## Finding a crystal with the wanted band gap among crystals that contain fluorine

This page records a search among 9 crystals that contain fluorine for a band gap of 3.35 eV (tolerance 0.09 eV). Calculations were done one by one with r2SCAN+rVV10 in the unnamed plane-wave code. Structure relaxation was done earlier with PBE, and I kept those structures here.

The candidates, with their known mean atomic mass:

```
candidate        mean atomic mass (u)
PdPtF6 (R-3)                    51.94
MnPtF6 (R-3)                    45.50
MnZnF4 (P4/mmm)                 32.72
CaMnF4 (I4/mcm)                 28.50
ZnPtF6 (R-3)                    46.81
NiPtF6 (R-3)                    45.97
SrMnF4 (I4/mcm)                 36.43
MgMnF4 (P4/mmm)                 25.87
FeF2 (rutile)                   31.28
```

The choice follows a trend seen earlier among crystals that contain fluorine, where a higher mean atomic mass mostly goes with a smaller band gap.

First candidate: CaMnF4, with 3.15 eV. That is too low, so next is a crystal with a lower mean atomic mass: MgMnF4, with 25.87 u. It gives 3.32 eV. This crystal is the match, and the search is finished after two runs.